Target: an ionisation energy of 5.239 eV, within 0.050 eV, for one of 11 films that contain gallium. Calculations are done one at a time with LDA in CP2K. Structures used here were first relaxed at the PBEsol level. Earlier calculations give the band gap of each candidate:

| candidate | crystal structure | film | band gap (eV) |
|---|---|---|---|
| Al4GaP5(100) | Imm2 | 7.7 Å | 1.325 |
| Ga4InAs5(11-20) | R3m | 4.1 Å | 1.492 |
| Ga3AlN4(010) | Cm | 6.3 Å | 2.060 |
| AlGa2In2As5(11-20) | R3m | 4.1 Å | 1.560 |
| Ga2InAsP2(010) | Imm2 | 12.0 Å | 0.545 |
| Ga5InAs6(010) | Cm | 12.2 Å | 0.805 |
| ScGaO3(100) | C2/m | 6.3 Å | 3.564 |
| Ga4SbAsP2(010) | Cm | 10.0 Å | 0.664 |
| AlGa2As2P(11-20) | P3m1 | 5.9 Å | 0.253 |
| Ga5SbAs2P2(010) | Cm | 6.0 Å | 0.146 |
| GaAs(10-10) | wurtzite | 13.9 Å | 0.704 |

Among films that contain gallium, a larger band gap mostly goes with a higher ionisation energy, according to earlier results. The choice follows this. For Ga3AlN4(010), taken first, the ionisation energy is 6.233 eV. To bring the value down, Ga2InAsP2(010) is chosen (band gap 0.545 eV, smaller). Result: 5.140 eV. A straight line through the last two results puts the target at a band gap of about 0.682 eV. Nearest among those left is Ga4SbAsP2(010) (0.664 eV), which gives 5.075 eV. Ga4SbAsP2(010) does not fit the trend and moves the value away from the target. The band gap cannot be the whole story. To bring the value up, GaAs(10-10) is chosen (band gap 0.704 eV, larger). Result: 4.917 eV. The result for GaAs(10-10) moved away from the target, against the rule of thumb. So the band gap is not all that counts. To bring the value up, Ga4InAs5(11-20) is chosen (band gap 1.492 eV, larger). Result: 5.267 eV. It meets the target of 5.239 eV. This is the crystal sought.